### Biaxial strain in the (0001) plane required for a target density in Al2NiAg (R3m)

Calculations with PW91 in SIESTA were used to find the biaxial strain in the (0001) plane at which the density of Al2NiAg (R3m) came to 6.354 g/cm³, to within 0.020 g/cm³. Runs were available for -3, -1.5, 0, +1.5 and +3 %, and only for these.

The first run, at 0 %, gave 6.089 g/cm³. The value so far was too low. Because stretching a crystal usually lowers its density, the next run used -1.5 %, which gave 6.215 g/cm³.

A linear estimate from the last two runs put the target at about -3.2 %. The run was made at -3 %, the closest setting available, and gave 6.342 g/cm³. The result lay within the tolerance of the target, so no further runs were made.

The following table records every run in the order it was made.

| strain (%) | density (g/cm³) |
|---|---|
| 0 | 6.089 |
| -1.5 | 6.215 |
| -3 | 6.342 |